A wanted longitudinal speed of sound among crystals of three elements

For 11 crystals of three elements, a longitudinal speed of sound of 6.416 km/s is sought, within 0.100 km/s. One candidate at a time is calculated, using SevenNet-0 in SevenNet.

The volume per atom of each candidate is known from earlier calculations. The values are listed below.

```json
[
  {"candidate": "ZrWN2 (P-3m1)", "volume per atom (Å³)": 10.953},
  {"candidate": "Ta2VN3 (Amm2)", "volume per atom (Å³)": 10.417},
  {"candidate": "HfTaO4 (P4/mmm)", "volume per atom (Å³)": 10.710},
  {"candidate": "In2BiAs (P-4m2)", "volume per atom (Å³)": 34.691},
  {"candidate": "ThRu2Ge2 (I4/mmm)", "volume per atom (Å³)": 18.556},
  {"candidate": "TaRuO4 (P2_1/c)", "volume per atom (Å³)": 10.518},
  {"candidate": "AlIn4N5 (I4/mmm)", "volume per atom (Å³)": 12.334},
  {"candidate": "MoAsP (Cm)", "volume per atom (Å³)": 15.912},
  {"candidate": "Cu2AuSn3 (P6_3/mmc)", "volume per atom (Å³)": 20.652},
  {"candidate": "BePdF6 (R-3)", "volume per atom (Å³)": 11.042},
  {"candidate": "Ba3InO (Pm-3m)", "volume per atom (Å³)": 34.077}
]
```

The choice is guided by earlier results for crystals of three elements. In these, a larger volume per atom mostly went with a lower longitudinal speed of sound.

The first candidate is Cu2AuSn3. Its longitudinal speed of sound comes out as 3.278 km/s.

Too low a value is found. Next comes Ta2VN3, whose volume per atom is smaller, at 10.417 Å³. The result is 6.373 km/s.

With this crystal, the search is complete after two runs.